## Finding the share of C replaced by Si at which TaC (rock salt) reaches a target density of states near the Fermi level

Using VASP at the PBE level, I search for the share of C replaced by Si that brings the density of states near the Fermi level of TaC (rock salt) to 0.46 states/eV per atom, with a tolerance of 0.01 states/eV per atom. Only the settings 25, 50, 75 and 100 % could be computed, so the answer has to be chosen from among them.

I start at 100 % and obtain 0.60 states/eV per atom. My first result, obtained at one limit of the settings, exceeded the target. With only one direction left to explore, I ran 75 % next and obtained 0.53 states/eV per atom. Following a straight line through the last two runs, the target should lie near 50 %. The nearest available setting, 50 %, gives 0.46 states/eV per atom. The result agrees with 0.46 states/eV per atom within the tolerance, which concluded the search. In total I made three runs.